At what strain along [001] under uniaxial stress does WMo3Se4S4 (Cm) reach a band gap of 0.69 eV, within 0.01 eV? I addressed this with a series of PBE+D3(BJ) calculations in VASP. Calculations can be carried out only at the following settings: 0, +1.5, +3 and +4.5 %.

I started the search at 0 %, which gave 0.78 eV. Starting from an extreme setting gave a value that was too high. With every remaining setting on one side, +3 % was tried next, and the result was 0.70 eV. The result agrees with the target within the tolerance, and the search was complete after two runs.